This section finds the biaxial strain in the (0001) plane at which the elastic constant C12 of ZnO (wurtzite) comes to 129.1 GPa, within 0.5 GPa, using calculations with PBEsol in Quantum ESPRESSO 7.5. Calculations are available only at -1, -0.5, 0, +0.5 and +1 %.

The calculation at 0 %, the first in the series, gives 126.7 GPa. That is too low. To find out which way the value moves, a second run is made at +1 %, and it gives 121.4 GPa. A straight line through the last two runs reaches the target at about -0.45 %. The nearest available setting is -0.5 %, which gives 128.8 GPa. The result is within the tolerance, and with that the search is complete after three runs.